Which of these 9 point defects in crystals that contain chlorine has a defect formation energy of 11.488 eV, within 0.200 eV? To find out, I calculate the defect formation energy for one candidate at a time with SevenNet-0+D3(BJ) in SevenNet. Here is the maximum shift of a host atom of each candidate, as known from earlier calculations:

```
candidate  crystal structure                                                                      defect  max. shift of a host atom (Å)
LiCl                    Immm  Cl interstitial, +1.5% biaxial strain in the (110) plane, cell of 55 atoms                            0.6
MgCl2              CdI2 type   Cl interstitial, +1% biaxial strain in the (0001) plane, cell of 73 atoms                            0.5
Sr2NCl                  R-3m        Sr vacancy, +1% biaxial strain in the (0001) plane, cell of 27 atoms                            0.3
Cs2SnCl6               Fm-3m                                            H interstitial, cell of 37 atoms                            0.5
Hf2BrN2Cl                R3m                                  Hf vacancy (site 2 of 2), cell of 23 atoms                            0.2
Zn2NCl                  P3m1   Cl interstitial, +2% biaxial strain in the (0001) plane, cell of 37 atoms                            2.3
Mg3Cl5F                 P3m1                                                 F vacancy, cell of 35 atoms                            0.3
CaCl2O4                    –                                         Cl vacancy, sheet, cell of 27 atoms                            0.7
BiSCl                   Pnma                                            H interstitial, cell of 25 atoms                            0.4
```

What helps here is that, for point defects in crystals that contain chlorine, earlier results show a larger maximum shift of a host atom mostly going with a lower defect formation energy. I picked candidates on that basis. First came the Cl vacancy in CaCl2O4. Its defect formation energy came out at 1.058 eV. Too low, so the search moved to a smaller maximum shift of a host atom. The next candidate, the Hf vacancy in Hf2BrN2Cl with 0.2 Å, gave 11.351 eV. Since that is close enough to 11.488 eV, this crystal is the one the search was meant to find, and the search ends after two runs.